Adjustment of pressure to reach a specified mean nearest-neighbour distance for CuAgPdSn (R3m)

The pressure at which the mean nearest-neighbour distance of CuAgPdSn (R3m) reaches 2.6104 Å, within 0.0030 Å, is determined from PBEsol calculations performed with VASP 6.6.1. No settings other than 0, 3, 6, 9 and 12 GPa were available for the calculations.

At 0 GPa, a value of 2.6511 Å is obtained.

The current value was too high. Given that pressure usually brings the atoms closer together, a run at 6 GPa was carried out, and 2.6187 Å was found.

Since the target has not yet been reached, the setting is moved further in the same direction to 9 GPa, where 2.6046 Å is obtained.

No setting meets the tolerance. The neighbouring settings 6 GPa and 9 GPa give results either side of the target of 2.6104 Å, but neither lies close enough. The nearer is 9 GPa, with 2.6046 Å, and a straight line between the two results reaches 2.6104 Å at about 7.8 GPa.